Calculations with PBEsol in GPAW are used to search 11 films with (11-20) faces. The target is an ionisation energy of 5.074 eV, with a tolerance of 0.080 eV. One candidate is calculated at a time. Each structure had first been relaxed with a different method, PBE. We begin with known results. Earlier calculations provide the band gap of each candidate, as listed below.

\begin{tabular}{lrrr}
\hline
candidate & crystal structure & film & band gap (eV) \\
\hline
CaBe2CS(11-20) & P3m1 & 3.4 Å & 1.2 \\
GaAuTe2(11-20) & R3m & 4.5 Å & 1.5 \\
ZnS(11-20) & wurtzite & 7.7 Å & 2.6 \\
MgCd3Te2Se2(11-20) & P3m1 & 4.5 Å & 2.5 \\
AlGaIn2P4(11-20) & P3m1 & 8.1 Å & 1.8 \\
Zn2CdTe3(11-20) & P3m1 & 6.7 Å & 1.7 \\
SrIn2SbP(11-20) & P6\_3mc & 8.8 Å & 0.2 \\
Be2Cd2TeS3(11-20) & P3m1 & 9.8 Å & 1.4 \\
MgBeO2(11-20) & P3m1 & 7.6 Å & 3.4 \\
GaAlSb2(11-20) & P3m1 & 6.6 Å & 0.5 \\
MgZnTe2(11-20) & P3m1 & 13.4 Å & 1.8 \\
\hline
\end{tabular}

Earlier results for films with (11-20) faces show a pattern. Those with a larger band gap mostly have a higher ionisation energy. This guides the choice of candidates.

We begin with MgBeO2(11-20). The result is 5.383 eV. The result lies above the target. We therefore turn to a crystal with a smaller band gap: ZnS(11-20), at 2.6 eV. Its value is 6.256 eV. The rule of thumb fails for ZnS(11-20). Its result lies further from the target. So the band gap is only a partial guide, and the search continues. Since we are above the target, the next candidate should have a smaller band gap. We choose GaAuTe2(11-20), whose band gap is 1.5 eV, and get 5.436 eV. The last two results define a straight line. It reaches the target at a band gap of about 1.0 eV. Among those left, CaBe2CS(11-20) is closest, at 1.2 eV, and gives 2.909 eV. On a linear estimate, the target corresponds to a band gap of about 1.5 eV. The nearest remaining candidate is Be2Cd2TeS3(11-20), with a band gap of 1.4 eV. It yields 5.140 eV. This crystal meets the requirement, and the search ends.